The task is to find the strain along [11-20] under uniaxial stress that brings the band gap of Si3N4 (P6_3/m) to 4.131 eV within 0.009 eV. I use PBEsol in the unnamed plane-wave code for each run. For the calculations, I am limited to -2.25, -1.5, -0.75 and 0 %.

At −1.5 % I obtain 4.105 eV. The result falls short of the target. I do not yet know the direction, so I try −0.75 % next, giving 4.148 eV. The results for −1.5 % and −0.75 % lie on either side of the target of 4.131 eV, and there is no setting between them. Neither is within the tolerance. The closer one is −0.75 %, with 4.148 eV. By linear interpolation the target corresponds to about −1.05 %.